For Sc2AlIn3N6 (Pm), which strain along [100] under uniaxial stress gives a uniaxial stress of −2.8 GPa? Within 0.6 GPa is close enough. Calculations with PBEsol in VASP 6.6.1 will tell. Bear in mind that the runs are limited to -2, -1, +1 and +2 %.

We start at −2 %. The result is −6.2 GPa. The result so far is too low. Physics gives a guide here: more stretching needs more tensile stress. Following it, we choose +1 % and obtain 2.8 GPa.

A straight line through the last two runs reaches the target at about −0.9 %. The nearest setting available is −1 %. It gives −3.0 GPa. The result falls within the tolerance. No further runs are needed.